Calculations with r2SCAN+D3(BJ)-ATM, performed in the unnamed plane-wave code, were used to establish at which thickness of a film with (11-20) faces the density of states near the Fermi level of VMoN2 (P-6m2) came to 0.41 states/eV per atom within a tolerance of 0.01 states/eV per atom. The calculations were restricted to 4.2, 5.6, 7 and 8.4 Å, and no other settings were available.

At 5.6 Å, the initial calculation yielded 0.66 states/eV per atom.
The result exceeded the target. With only one run, the direction of change was not yet known, so a further run was made at 4.2 Å, which gave 0.71 states/eV per atom.
Since the previous step moved away from the target, the setting was changed to 7 Å, on the opposite side. The result was 0.53 states/eV per atom.
Although the previous step moved towards the target, it fell short, and a run at 8.4 Å followed. The result was 0.41 states/eV per atom.
This value satisfied the tolerance set for the target, and the search finished after four runs in total.